Calculations with r2SCAN in VASP are used to find the share of Hf replaced by Li that brings the lattice parameter a of HfN (rock salt) to 4.4858 Å, within 0.0040 Å. Calculations are available only at the following settings: 0, 6.25, 12.5 and 25 %.

The run at 6.25 % comes first and gives 4.4977 Å. This is too high, and one run does not show which way to go. A second run at 0 % gives 4.5113 Å. A straight line through the last two runs reaches the target at about 11.7 %. The nearest available setting, 12.5 %, gives 4.4876 Å. The result meets the target of 4.4858 Å within the tolerance, so no further run is needed. The search took three runs.